Biaxial strain in the (001) plane as a handle on the mean nearest-neighbour distance of ZnTe (zinc blende)

Here's a search for the biaxial strain in the (001) plane at which ZnTe (zinc blende) has a mean nearest-neighbour distance of 2.6100 Å (tolerance 0.0010 Å). All runs are PBEsol, done in VASP 6.6.1. We can only run at -3.6, -2.4, -1.2 and 0 %, which means the closest match among those is the best we can report.

Starting at 0 %, the result is 2.6278 Å.

The current value is too high, and stretching a crystal usually moves its atoms apart. That makes -1.2 % the sensible next step. It gave 2.6187 Å.

Drawing a straight line through the last two results puts the target at roughly -2.3 %. The closest available setting, -2.4 %, gives 2.6099 Å.

This one is inside the tolerance, which ends the search.